Minimum direct gap of Si2GeO6 (C222) as a function of strain along [001] under uniaxial stress

This section searches for the strain along [001] under uniaxial stress that gives Si2GeO6 (C222) a minimum direct gap of 4.40 eV, with a tolerance of 0.01 eV. All runs use PBEsol, as implemented in GPAW 26.7.0. Calculations are available only at -0.8, 0, +0.8 and +1.6 %.

At 0 %, the first run yields 4.46 eV. Being above the target, this result alone does not show which way to move. A run at +0.8 % gives 4.43 eV. The last two runs, joined by a straight line, point to about +1.60 %. At +1.6 %, the nearest available setting, the result is 4.40 eV. With this result inside the tolerance, the search is complete after three runs.